**A target maximum zone-centre phonon frequency without LO shift among crystals of space group Pmm2 that contain nitrogen**

Among 9 crystals of space group Pmm2 that contain nitrogen, we look for one with a maximum zone-centre phonon frequency without LO shift of 488.49 cm⁻¹, within 10.00 cm⁻¹. Each candidate is calculated in turn, using PBE in CP2K 2026.2. We already have the mean nearest-neighbour distance for each candidate from previous calculations:

| candidate | mean nearest-neighbour distance (Å) |
|---|---|
| AlBSbN | 1.91 |
| AlGaPN | 2.09 |
| GaInSbN | 2.25 |
| Al4SbP2N | 2.20 |
| GaInAsN | 2.22 |
| WMoN2 | 2.17 |
| Nb2CN | 2.25 |
| AlInSbN | 2.21 |
| Zr2TeN | 2.54 |

The choice is guided by what earlier results show for crystals of space group Pmm2 that contain nitrogen, namely that a larger mean nearest-neighbour distance mostly comes with a lower maximum zone-centre phonon frequency without LO shift. The search begins with WMoN2, which gives 573.52 cm⁻¹. Too high. The next candidate, GaInSbN, has a larger mean nearest-neighbour distance (2.25 Å) and gives 486.52 cm⁻¹. That matches 488.49 cm⁻¹ within the tolerance, so this crystal is the one sought, found after two runs.